For ZnTe (zinc blende), we searched for the share of Zn replaced by Mg yielding an entropy at 298 K of 39.9 J/(K·mol of atoms) within 0.1 J/(K·mol of atoms), with each run calculated at the PBEsol level in VASP. Runs can be carried out only at 0, 25, 50, 75 and 100 %, with no intermediate settings.

At 100 %, the initial run returns 38.8 J/(K·mol of atoms). With the first run placed at one end of the range of settings and its result too low, all remaining candidates lie on a single side. Among them, 75 % comes next, and it gives 39.5 J/(K·mol of atoms).

According to a linear estimate from the last two runs, the target is reached at about 61 %. At 50 %, the closest available setting, we find 40.1 J/(K·mol of atoms). Neither 50 % nor 75 %, which are adjacent among the available settings, brings the result within the tolerance, even though the target of 39.9 J/(K·mol of atoms) lies between their results. The closest is 50 %, with 40.1 J/(K·mol of atoms). On a straight line between the two results, the target would be reached at about 58 %.